Among 11 crystals that contain cadmium, we look for one that reaches a formation energy of -0.37 eV/atom, within 0.03 eV/atom, calculating each candidate with PET-OMat-S+D3(BJ) in UPET 0.3.1.

The known mean atomic mass of all candidates appears in the following table.

| candidate | structure | mean atomic mass (u) |
|---|---|---|
| Cd4TeSeS2 | I-4 | 90.04 |
| MnCdCu4Si2Se8 | Pm | 69.34 |
| MgZn2CdSe4 | P3m1 | 72.92 |
| Li2CdSnS4 | I-42m | 46.66 |
| CdSe | zinc blende | 95.69 |
| Cd4Te3S | Pmm2 | 108.06 |
| Cd5PbTeSe2S3 | Cm | 95.91 |
| CdHgCl4 | P-4m2 | 75.80 |
| Cd2HgTe2S | Imm2 | 118.78 |
| Ca4Cd4As3PCl4 | P-6m2 | 62.97 |
| CdHg3I8 | P-42m | 144.12 |

Earlier results for crystals that contain cadmium guide the search. In these crystals, the formation energy is mostly higher when the mean atomic mass is higher.

The search starts with Cd5PbTeSe2S3, whose formation energy comes out as -0.50 eV/atom.

Too low, so we pick a crystal with a higher mean atomic mass, namely Cd4Te3S at 108.06 u. It yields -0.42 eV/atom.

Joining the last two results by a straight line, we expect the target at a mean atomic mass of about 115.65 u. Cd2HgTe2S, at 118.78 u, lies nearest and gives -0.31 eV/atom.

The search ends here without a match. The results so far, together with the rule that guides the search, place the wanted crystal at a mean atomic mass between 108.06 u and 118.78 u, but none of the untried candidates falls in that range. The closest result is that of Cd4Te3S, at -0.42 eV/atom.